Finding the thickness of a film with (100) faces that gives YSc4N5 (I4/m) the wanted mean nearest-neighbour distance

Question: which thickness of a film with (100) faces brings the mean nearest-neighbour distance of YSc4N5 (I4/m) to 2.1600 Å, within 0.0030 Å? We use r2SCAN calculations in VASP to find out. The available settings are 3.6, 7.2, 10.8 and 14.4 Å. No other values can be used.

The search starts at 3.6 Å, with a result of 2.1087 Å. The first run used the setting at one end of the range, and its value is too low. Only settings on one side are left. The next run uses 10.8 Å. It gives 2.1613 Å. This is within the tolerance, so the search ends.